Among 13 films with (001) faces that contain oxygen, I looked for one with an ionisation energy of 7.73 eV, give or take 0.10 eV. Each candidate was calculated separately with HSE06@PBE in GPAW 26.7.0. Before these calculations, the structures had been relaxed with r2SCAN, which is another method. From earlier calculations we already know the band gap of every candidate:

```
candidate	crystal structure	film	band gap (eV)
MgSiO3(001)	C2/c	4.9 Å	5.107
YNbO4(001)	P2/c	7.9 Å	5.620
CsReO4(001)	I4_1/amd	7.3 Å	6.001
ZrGeO4(001)	I4_1/a	7.9 Å	5.774
MgZnO2(001)	–	8 Å, Zn at the surface	3.132
AgReO4(001)	I4_1/a	11.3 Å	3.723
Ag2CO3(001)	P2_1/m	14.8 Å	2.130
Sb2O3(001)	Pccn	5.4 Å	1.355
SiGeO4(001)	P-42_1m	11.2 Å	2.928
SnO2(001)	Fd-3m	6.7 Å	2.692
BaO(001)	rock salt	11.0 Å	3.306
NbAlO4(001)	C2/m	12.3 Å	5.324
NaSbO2(001)	C2/c	10.9 Å	2.653
```

Earlier results for films with (001) faces that contain oxygen show that a larger band gap mostly goes with a higher ionisation energy, so that's a useful guide for picking the next candidate. I started with AgReO4(001), which gives 8.44 eV. That's too high, so next is a crystal with a smaller band gap: SiGeO4(001), at 2.928 eV. It gives 7.74 eV. This one meets the target of 7.73 eV, so the search ends here after two runs.